Matching a required minimum direct gap within crystals that contain phosphorus

Among 13 crystals that contain phosphorus, a crystal with a minimum direct gap of 1.027 eV (tolerance 0.100 eV) is sought. Candidates are calculated one after the other with HSE06 using Quantum ESPRESSO. Structural relaxation was carried out in advance with r2SCAN.

Known values of the mean atomic mass are given for all candidates in the following table.

```
candidate  structure  mean atomic mass (u)
Sr2AuP       Heusler                   101
P3N5            Imm2                    20
RbCdP         P4/nmm                    76
CsCdP         P4/nmm                    92
NaMgP         P4/nmm                    26
BPO4             I-4                    18
K3PCl6         Fm-3m                    36
CaZn2P2        P-3m1                    47
Sr3P4           Fdd2                    55
HgP4          P2_1/c                    65
AgPN2          I-42d                    42
B2PN            P3m1                    17
B2PN             R3m                    17
```

In earlier results for crystals that contain phosphorus, the mean atomic mass and the minimum direct gap mostly change in opposite directions: a higher mean atomic mass is accompanied by a smaller minimum direct gap. The choice of candidates follows this trend. A first calculation is made for CaZn2P2, giving 1.825 eV. Too high a value calls for a higher mean atomic mass, and HgP4, with 65 u, is calculated next, yielding 1.296 eV. A straight line through the last two results puts the target at a mean atomic mass of about 74 u. Of the candidates left, RbCdP comes nearest, at 76 u. It gives 1.156 eV. By a straight line through the last two points, the target lies near a mean atomic mass of 86 u. CsCdP, with 92 u, comes closest and gives 0.997 eV. This is the crystal that was sought, and the search ends after four runs.